For InCuAg2 (P3m1), the shear strain between [11-20] and [0001] is sought at which the mean nearest-neighbour distance equals 2.686 Å, within 0.002 Å. Calculations with PBEsol, carried out in VASP 6.6.1, provide the answer. Calculations can be performed only at the following settings: 0, +2.25, +4.5 and +6.75 %.

At 0 %, the starting point, the result is 2.722 Å. The search began at a setting at the edge of the range, where the value proved too high. This leaves settings on a single side, of which +2.25 % comes next. Its result is 2.702 Å. According to a straight line through the last two points, the target lies at about +4.0 %. Of the available settings, +4.5 % is nearest. It yields 2.685 Å. The result is thus close enough to the target, and the search is complete after three runs.